# Formation energy across crystals of space group P2_13 that contain germanium: searching for a target value

The question is which of 8 crystals of space group P2_13 that contain germanium has a formation energy of -0.5059 eV/atom, within 0.0500 eV/atom. The formation energy is calculated with r2SCAN in VASP 6.6.1, one candidate at a time. Earlier calculations give the following volumes per atom for the candidates:

| candidate | volume per atom (Å³) |
|---|---|
| WGeO4 | 16.0 |
| BaPtGe | 26.1 |
| TiGe | 16.3 |
| ReGe | 14.7 |
| RhGe | 14.8 |
| MoGe | 15.4 |
| RuGe | 14.3 |
| CuGe | 14.8 |

Looking at earlier results for crystals of space group P2_13 that contain germanium, the ones with a larger volume per atom mostly show a lower formation energy, so the volume per atom serves as a guide in the choice.

I started with WGeO4, which gives -1.8895 eV/atom. Too low. A smaller volume per atom should help, so RuGe is next, with a volume per atom of 14.3 Å³, and it gives -0.2712 eV/atom. The linear estimate through the last two runs is a volume per atom near 14.5 Å³. The best match left is ReGe, with 14.7 Å³, giving 0.1494 eV/atom. With ReGe the value went the wrong way, which shows that the volume per atom is not the only factor. To bring the value down, the next candidate needs a larger volume per atom. That is RhGe, with 14.8 Å³, which gives -0.4946 eV/atom. So this crystal is the one, found after four runs.